Matching a required defect formation energy within point defects in crystals that contain barium

This memo covers a search through 8 point defects in crystals that contain barium for a defect formation energy of 3.74 eV, with a tolerance of 0.20 eV. I run MACE-MPA-0 calculations in MACE on one candidate at a time. The table below lists the outward shift of the neighbours of each candidate from earlier calculations.

| candidate | crystal structure | defect | mean outward shift of neighbours (Å) |
|---|---|---|---|
| BaSr2O3 | P-3m1 | O vacancy (next to 6 Sr), cell of 23 atoms | 0.11 |
| Ba2NaOsO6 | Fm-3m | Ba vacancy, cell of 29 atoms | 0.07 |
| Ba3Sr5Ti8O24 | P4/mmm | Sr vacancy (site 4 of 4), cell of 39 atoms | 0.08 |
| Ba2TiPbO6 | P4mm | Pb-on-Ba antisite, cell of 40 atoms | 0.01 |
| BaPbO3 | Imma | O vacancy (4-fold site), cell of 29 atoms | 0.05 |
| BaNb2PbO6 | P4/mmm | Ba vacancy, cell of 39 atoms | 0.07 |
| Ba2LaTaO6 | R-3 | Ba vacancy, cell of 39 atoms | 0.28 |
| BaAl4 | Immm | Al vacancy (4-fold site), −3% biaxial strain in the (100) plane, cell of 24 atoms | -0.04 |

I picked the candidate using earlier results for point defects in crystals that contain barium, where the defect formation energy is mostly higher when the outward shift of the neighbours is larger. The first candidate is the Ba vacancy in Ba2LaTaO6, with a defect formation energy of 6.17 eV. Since the result is above the target, I picked a crystal with a smaller outward shift of the neighbours: the O vacancy in BaSr2O3, at 0.11 Å. It gives 5.96 eV. The value lies above the target, which points to a smaller outward shift of the neighbours. The next candidate is the Pb-on-Ba antisite in Ba2TiPbO6, with 0.01 Å, and it yields 3.74 eV. This crystal meets the criterion, so I stopped after three runs.